Target: a volume per atom of 10.52 Å³ for AlCo (CsCl type), within 0.04 Å³, reached by adjusting the pressure. Method: LDA, in GPAW. The possible settings for a run are limited to 0, 5, 10, 15 and 20 GPa, so the answer has to be found among these values.

The first run, at 0 GPa, gives 10.98 Å³. So far the result is too high. It is known that pressure lowers the volume per atom. The search therefore continues with 10 GPa, and the calculation returns 10.51 Å³. This value satisfies the tolerance, so the protocol stops at this point. Between the runs, an interpolation places the exact value of 10.52 Å³ near 9.79 GPa.